At which strain along [010] under uniaxial stress does the density of ZnSiO3 (C2/m) reach 4.887 g/cm³, within 0.004 g/cm³? Calculations with r2SCAN in the unnamed plane-wave code are used to answer this question. Within this study, a crystal can be computed at 0, +1, +2 and +3 % only.

An initial run is made at +2 %, and it gives 4.919 g/cm³.

It is well established that stretching a crystal usually lowers its density. As the current result was too high, the setting +3 % was the sensible next choice, and it returned 4.889 g/cm³.

With this result inside the tolerance, the search is complete after two runs.